Sought is a crystal among 10 films with (110) faces whose ionisation energy is 6.2 eV (within 0.1 eV). Candidates are calculated one after the other with PBEsol, using GPAW 26.7.0. Values of mean nearest-neighbour distance, known for each candidate from previous calculations, are summarised in the following table.

```
candidate     crystal structure    film  mean nearest-neighbour distance (Å)
NaF(110)              rock salt   9.8 Å                               2.2627
Nb2O5(110)                 C2/m  11.0 Å                               1.8243
SiCO4(110)               C222_1   4.4 Å                               1.4346
ZnGeP2(110)               I-42d   7.7 Å                               2.3005
MgZnSe2(110)              I-42d   6.2 Å                               2.4220
LuAuSn(110)        half-Heusler   4.6 Å                               2.7501
Cd2TeSe(110)             Pmn2_1   8.0 Å                               2.5855
NaBr(110)             rock salt  16.7 Å                               2.9114
CsBrF(110)               I4/mmm  12.1 Å                               2.5709
HfTiO4(110)              I4_1md   9.4 Å                               1.8929
```

Among films with (110) faces, a larger mean nearest-neighbour distance has mostly been found together with a lower ionisation energy in earlier results. The choice of the next candidate was guided by this. The first candidate is MgZnSe2(110), for which 5.9 eV is obtained. With the result below the target, ZnGeP2(110) is calculated next, as its mean nearest-neighbour distance of 2.3005 Å is smaller. This yields 5.3 eV. Against the rule of thumb, ZnGeP2(110) led further from the target, which shows that more than the mean nearest-neighbour distance matters. The search is continued nonetheless. With the result below the target, HfTiO4(110) is calculated next, as its mean nearest-neighbour distance of 1.8929 Å is smaller. This yields 7.6 eV. The linear estimate from the last two results is a mean nearest-neighbour distance of about 2.1410 Å. The remaining candidate nearest to that is NaF(110), at 2.2627 Å, and it gave 6.2 eV. The search is complete at this point. The crystal sought is this one, found after four runs.